# Adjusting the biaxial strain in the (11-20) plane until LiO (P6_3/mmc) has the required band gap

Goal: find the biaxial strain in the (11-20) plane at which LiO (P6_3/mmc) has a band gap of 2.36 eV (±0.01 eV). All runs used PBE in FLEUR MaX-R8.1. Geometries come from an earlier relaxation with PBEsol. Runs are only available at -3, -1.5, 0, +1.5 and +3 %.

I started at 0 % and got 2.24 eV. Too low. With one point the direction is unclear, so a second run at +3 % gives 2.08 eV. The step went the wrong way. At −1.5 %, on the other side, I get 2.30 eV. A linear estimate from the last two runs points to about −2.7 %, so I ran the nearest setting, −3 %: 2.37 eV. Close enough to 2.36 eV, so that ends the search after four runs.

The table lists every run from above in the order it was made.

```
strain (%)  band gap (eV)
0                    2.24
3                    2.08
−1.5                 2.30
−3                   2.37
```